# Tuning of the lattice parameter a of WMoTe4 (single layer) by share of Te replaced by Se

At which share of Te replaced by Se does the lattice parameter a of WMoTe4 (single layer) come to 3.2445 Å, within 0.0050 Å? This is answered by PBEsol calculations carried out in GPAW. Runs are restricted to 0, 12.5, 62.5, 87.5 and 100 %, and no other settings can be used.

Starting at 0 %, the result is 3.4108 Å. The opening run at the outermost setting gave too high a value. The search was accordingly continued on the only side left, with 62.5 %, for which 3.2785 Å was obtained. The linear estimate based on the last two runs is 79 %. Taking the nearest available setting, 87.5 %, yields 3.2546 Å. A linear estimate from the last two runs puts the target near 98 %. At 100 %, the closest setting available, 3.2419 Å is obtained. This result lies within the tolerance of the target value, so no further runs were made.